## Finding the biaxial strain in the (010) plane that gives GeSn2Pb3 (Imm2) a chosen density

We seek the biaxial strain in the (010) plane at which GeSn2Pb3 (Imm2) has a density of 6.528 g/cm³, within 0.030 g/cm³. The calculations use PBE in CP2K. The available settings are 0, +1.5, +3 and +4.5 %. No others can be used.

The search begins at 0 %. This gives 6.724 g/cm³. The value so far is too high. We know that stretching a crystal usually lowers its density. The next setting is therefore +1.5 %. It gives 6.592 g/cm³. The direction was right, the step too short. We go on to +3 %. The value is 6.462 g/cm³. The search ends without a match. Neighbouring settings +1.5 % and +3 % bracket the target 6.528 g/cm³. Both results lie outside the tolerance. Setting +1.5 % comes closest, with 6.592 g/cm³. Interpolating between the two gives about +2.2 %.